### Finding the pressure that gives Ir (hcp) a chosen minimum optical phonon frequency

Here the task is to find the pressure that brings the minimum optical phonon frequency of Ir (hcp) to 133 cm⁻¹, with a tolerance of 1 cm⁻¹. The runs are done with r2SCAN in GPAW 26.7.0. Runs are possible at 0, 5, 10, 15 and 20 GPa, and at no other settings.

At 0 GPa I obtain 122 cm⁻¹.

My first run used a setting at one end of the range, and the value came out too low. That leaves settings on one side only, so I try 10 GPa next, which gives 127 cm⁻¹.

The linear estimate from the last two runs is about 22.0 GPa. The nearest setting I can use is 20 GPa, and there I obtain 133 cm⁻¹.

With 133 cm⁻¹ at 20 GPa, I have reached 133 cm⁻¹ within the tolerance, after three runs in total.